For PbSe (Cmcm), we look for the number of layers that gives a mean nearest-neighbour distance of 2.8313 Å within 0.0008 Å. The mean nearest-neighbour distance is calculated with rev-vdW-DF2, using Quantum ESPRESSO. For this question, the set of allowed settings is fixed: 1, 2, 3 and 4 layers.

The first setting tried is 4 layers, which gives 2.8343 Å. The result of the first run, made at the edge of the range of settings, was above the target. This leaves settings on one side only. Of these, 2 layers is run next, with the result 2.8266 Å.

The results at 2 layers and 4 layers enclose the target. A run at 3 layers, between them, gives 2.8317 Å. No further runs are needed, because this value is within the tolerance. In total, the search took three runs.